Task: among 12 crystals of space group R-3c that contain oxygen, locate one whose minimum direct gap lies within 0.200 eV of 4.803 eV. Each candidate gets its own HSE06 calculation in VASP 6.6.1. We take structures that were relaxed beforehand with PBEsol, not with the method of these calculations.

Each candidate comes with a known mean atomic mass, as follows:

```
candidate  mean atomic mass (u)
ScBO3                     20.75
LiBiO3                    52.78
LiTaO3                    47.18
LaLuO3                    72.38
Cr2O3                     30.40
LiNbO3                    29.57
LaAlO3                    42.78
LaFeO3                    48.55
MgCO3                     16.86
AlGaO3                    28.94
Al2O3                     20.39
LaCrO3                    47.78
```

For crystals of space group R-3c that contain oxygen, earlier results link a higher mean atomic mass to a smaller minimum direct gap in most cases. That guides which candidate comes next.

Starting candidate Al2O3. Result: 7.957 eV. Above target, so a higher mean atomic mass is next: LaFeO3 (48.55 u) gives 3.451 eV. From the last two results, a straight line places the target at a mean atomic mass of about 40.10 u. LaAlO3, with 42.78 u, lies closest and yields 5.586 eV. We fit a straight line to the last two results and find a mean atomic mass of about 44.90 u. Among the rest, LiTaO3 (47.18 u) is nearest. It gives 4.806 eV. The result meets the target of 4.803 eV, so this crystal is the answer.